Search for a target mean nearest-neighbour distance among crystals of space group P4/mmm

Calculations with PET-MAD-S 1.6 in UPET are used to find, among 10 crystals of space group P4/mmm, one whose mean nearest-neighbour distance equals 2.305 Å within 0.020 Å. One candidate is calculated at a time.

Listed below is the mean atomic mass of each candidate, which is known beforehand.

| candidate | mean atomic mass (u) |
|---|---|
| BiClF2 | 70.61 |
| ZrInCN | 58.02 |
| NiCu | 61.12 |
| NbMo5 | 95.44 |
| MgPbF4 | 51.25 |
| Pt5Rh | 179.72 |
| AlH2F | 12.00 |
| CsCd4As3 | 100.91 |
| La2MgZn | 91.88 |
| Ba2NbBiO6 | 67.25 |

Among crystals of space group P4/mmm, a higher mean atomic mass has mostly gone with a larger mean nearest-neighbour distance in earlier results, and the search uses this as a guide.

Calculated first, NiCu has a mean nearest-neighbour distance of 2.484 Å.

The value is above the target. Next comes a crystal with a lower mean atomic mass: MgPbF4, at 51.25 u. Its result is 2.273 Å.

Since the result is below target, ZrInCN is chosen for its higher mean atomic mass of 58.02 u. It gives 2.303 Å.

This crystal is the one that was sought, and the search ends here.